**Matching a prescribed density within a set of crystals that contain nitrogen**

Aim: a crystal among 15 crystals that contain nitrogen with a density of 7.1 g/cm³, within 0.4 g/cm³. Method: HSE06 in the unnamed plane-wave code, one candidate at a time. The mean atomic mass is already known for each candidate:

| candidate | structure | mean atomic mass (u) |
|---|---|---|
| In3AsN2 | I-4m2 | 74.6 |
| ZrTi2N | Cmmm | 50.2 |
| Ti4ZnPbN2 | P-6m2 | 61.5 |
| Si3Sn3N8 | Cc | 39.5 |
| YN | rock salt | 51.5 |
| HfN | rock salt | 96.2 |
| Si6GeSn5N16 | P1 | 37.8 |
| Si3GeSn2N8 | Cc | 36.2 |
| Hf4C3N | Pm-3m | 95.5 |
| Y3InN | Pm-3m | 79.1 |
| CrN | rock salt | 33.0 |
| InNi3N | Pm-3m | 61.0 |
| Si3Sn3N8 | Imm2 | 39.5 |
| Ga3AsN2 | I-4m2 | 52.0 |
| TaN | NiAs type | 97.5 |

For crystals that contain nitrogen, earlier results show the mean atomic mass and the density mostly rising together: a higher mean atomic mass, a higher density. I choose the candidates with this in mind.

The first candidate is CrN, which gives 6.0 g/cm³.

Too low. The next candidate has a higher mean atomic mass: Si3Sn3N8 (Cc) (39.5 u). The result is 4.9 g/cm³.

For Si3Sn3N8 (Cc), the value went the wrong way, contrary to the rule of thumb, so the mean atomic mass does not decide everything. I go on. With the result below the target, I go to a higher mean atomic mass and calculate YN (51.5 u). It gives 5.9 g/cm³.

The linear estimate points to a mean atomic mass of about 65.9 u. I take Ti4ZnPbN2, whose mean atomic mass of 61.5 u is nearest among the remaining ones, and get 7.3 g/cm³.

That matches the target of 7.1 g/cm³ within the tolerance, and I stop after four runs.